### Screening of crystals that contain arsenic for a wanted shear modulus

Among 13 crystals that contain arsenic, one with a shear modulus of 30.93 GPa, within 2.00 GPa, is sought. The shear modulus is calculated for one candidate after another with SevenNet-l3i5 in SevenNet 0.13.0.

For each candidate, the formation energy from earlier calculations is shown in the table.

| candidate | structure | formation energy (eV/atom) |
|---|---|---|
| AlGaInAs3 | Cm | −0.362 |
| RbSrFe4As4 | C2/m | −0.420 |
| Al4SbAs3 | Amm2 | −0.388 |
| BAs | zinc blende | −0.033 |
| Al2GaSbAs2 | I-4m2 | −0.319 |
| Li6SbAsO8 | P2 | −1.827 |
| In3SbAsP | P3m1 | −0.164 |
| ZrAgSiAs | P4/nmm | −0.526 |
| AlInAsP | P3m1 | −0.380 |
| Zn4SiGe3As8 | C2 | −0.146 |
| ScAlAs2 | P4/mmm | −0.720 |
| BiAsS4 | I4_1/a | −0.013 |
| Al2GaInSb2As2 | C2 | −0.253 |

It is known from earlier results for crystals that contain arsenic that the shear modulus is mostly lower when the formation energy is higher. The search is directed accordingly. As the first candidate, Li6SbAsO8 is calculated, and its shear modulus comes out as 58.36 GPa. Since the target has been exceeded, ScAlAs2 is chosen for its higher formation energy of −0.720 eV/atom, and it gives 29.53 GPa. The crystal sought is thus found after two runs.